The task is to identify, from 11 crystals of space group P-3m1, a crystal whose formation energy equals -0.61 eV/atom within 0.04 eV/atom. I proceed candidate by candidate, calculating the formation energy with vdW-DF-cx in VASP 6.6.1.

Earlier calculations provide the volume per atom of every candidate, and I collect them here.

| candidate | volume per atom (Å³) |
|---|---|
| Hf2TiN3 | 10.8 |
| Ti3MoSi2 | 14.6 |
| Ti3Cu2Mo | 14.5 |
| Hf2TiC3 | 11.6 |
| CrAuTe2 | 22.9 |
| LiCrTe2 | 22.5 |
| CrCuTe2 | 20.8 |
| Ti3Al2Mo | 15.7 |
| Ti3MoGe2 | 15.2 |
| CrAgTe2 | 23.1 |
| Hf2TiSi3 | 17.8 |

To choose among the candidates, I rely on a trend seen in earlier results for crystals of space group P-3m1: where the volume per atom is larger, the formation energy is mostly higher as well.

The search starts with Hf2TiC3. Its formation energy is -1.01 eV/atom. This is too low, so I turned to a crystal with a larger volume per atom: Ti3MoSi2, whose volume per atom is 14.6 Å³. It gives -0.61 eV/atom. That matches the target of -0.61 eV/atom, and the search among the crystals is complete.